This search looks for the strain along [0001] under uniaxial stress that brings the transverse strain of MgBe2N2 (P-3m1) to 0.05 % within 0.01 %. All runs use PET-MAD-S 1.6 in UPET 0.3.1. Runs are possible only at the following settings: -1, -0.5, +0.5 and +1 %.

The first run, at +1 %, gives -0.12 %. At present the value is too low. Physics tells us that a crystal that is stretched in one direction usually shrinks across it, so +0.5 % comes next. Its result is -0.06 %. Following a linear estimate from the last two results, the target lies near -0.42 %, so the next run is at -0.5 %. It gives 0.06 %. Here the result falls within the tolerance around the target 0.05 %, and the search ends.